## Search over share of Si replaced by Ge for a target lattice parameter c of VCo2Si2 (I4/mmm)

Calculations with PET-OMat-S in UPET 0.3.1 are used to find the share of Si replaced by Ge at which the lattice parameter c of VCo2Si2 (I4/mmm) comes to 9.93 Å, within 0.03 Å. Calculations can be carried out only at the following settings: 0, 25, 50, 75 and 100 %.

A first run was made at 75 %, giving 10.10 Å. This value is too high, and from a single run the direction of the correction cannot be told, so a second run was made at 100 %. It gave 10.21 Å. A straight line through the last two runs reaches the target at about 36 %. The nearest available setting, 25 %, was run next and gave 9.81 Å. A linear estimate from the last two runs places the target near 47 %. The closest available setting is 50 %, where 9.91 Å was obtained. This agrees with the target of 9.93 Å within the tolerance. The search is therefore completed, after four runs.